Which of 10 crystals of three elements has a band gap of 2.972 eV, within 0.100 eV? The band gap is calculated for one candidate at a time, with mBJ in VASP. The structures used here come from an earlier relaxation with PBEsol.

Each candidate is listed here with its mean atomic mass, which needs no new calculation.

| candidate | mean atomic mass (u) |
|---|---|
| LiAgS2 (Pnnm) | 45 |
| Ta3VSe10 (P-4) | 99 |
| SrTiO3 (R3m) | 37 |
| ScNbSi2 (Pmn2_1) | 49 |
| AlIn3S4 (I-42m) | 62 |
| AlGa2Sb3 (Imm2) | 89 |
| YCrO3 (Pnma) | 38 |
| Li2PbO3 (C2/c) | 45 |
| Sr4As2O (I4/mmm) | 74 |
| LiSb3O8 (P2_1/c) | 42 |

Within crystals of three elements, those with a higher mean atomic mass have mostly shown a smaller band gap in earlier results, and this guides the search.

The first candidate is LiSb3O8, and its band gap comes out as 2.675 eV. This is too low, so a crystal with a lower mean atomic mass is tried next: SrTiO3, whose mean atomic mass is 37 u. It gives 2.918 eV. The result is close enough to 2.972 eV, so this crystal is the one the search was looking for.